Task: among 11 sheets that contain platinum, find one whose band gap is 0.7 eV, within 0.1 eV. Candidates are computed one after another. We use r2SCAN+D3(BJ) in VASP. Earlier calculations give the mean nearest-neighbour distance of each candidate. The table lists these values.

```
candidate,form,mean nearest-neighbour distance (Å)
PtSeS,3 layers,2.44
PtTe,3 layers,2.60
HfPtSe2S2,2 layers,2.47
TaPtTe5,single layer,2.73
ZrPtSn2Se8,single layer,2.60
PdPtTeS,4 layers,2.47
PtSe2,3 layers,2.51
PtO2,4 layers,2.03
HfPt3Te4Se4,2 layers,2.60
PdPt3S8,single layer,2.38
TaPtTe2Se2,single layer,2.59
```

We limit the rule to sheets that contain platinum. For these, earlier results show that a larger mean nearest-neighbour distance mostly means a smaller band gap. The next candidate is chosen accordingly. The search begins with PtSe2. It gives 0.4 eV. Too low. The next candidate needs a smaller mean nearest-neighbour distance. We take PtSeS, at 2.44 Å. The result is 0.6 eV. This crystal is the one we were looking for. The search ends.